The aim is to locate the thickness of a film with (11-20) faces for which Cd2PCl (R3m) has a minimum direct gap of 1.346 eV, accurate to 0.060 eV, and unnamed-code calculations at the r2SCAN level serve this purpose. In practice this question can only be addressed at 4.3, 6.5, 8.6 and 10.8 Å, since these are the only settings at which runs are possible.

The opening run is made at 6.5 Å and returns 1.702 eV.

Being too high, the value calls for a second run to find the direction, and at 8.6 Å this yields 1.317 eV. This lies within the tolerance, and the search ended there.